Calculations with HSE06 in VASP 6.6.1, carried out for one candidate at a time, are used to find which of 11 crystals that contain silicon has a band gap of 2.6 eV within 0.2 eV. Before these calculations, the structures had been relaxed using PBE.

The following table gives the known mean atomic mass of every candidate.

| candidate | structure | mean atomic mass (u) |
|---|---|---|
| Si2Sn | P3m1 | 58 |
| Si7Sn | Pm | 39 |
| Li8SiGeO8 | Amm2 | 16 |
| Si2GeSnO8 | C2 | 31 |
| Cd2SiO4 | Pbam | 45 |
| TiSi2SnO8 | Pmmm | 29 |
| Si3Ge3N8 | Imm2 | 30 |
| CoSi | P2_13 | 44 |
| TiSiSn2O8 | C2/m | 37 |
| Si5Sn3 | P-43m | 62 |
| SnSiO4 | Cmmm | 35 |

The choice of candidates rests on a trend seen in earlier results for crystals that contain silicon, where a higher mean atomic mass mostly comes with a smaller band gap.

The initial calculation, for TiSi2SnO8, yields 3.0 eV.

As the result exceeds the target, the next candidate has a higher mean atomic mass. This is Si2GeSnO8, at 31 u, which gives 5.1 eV.

For Si2GeSnO8, the value departs from the target rather than approaching it. The mean atomic mass thus accounts for only part of the variation, and further candidates are needed. A result above the target calls for a crystal with a higher mean atomic mass. The next candidate, Cd2SiO4 (45 u), gives 2.5 eV.

This crystal is therefore the one sought, and the search ends.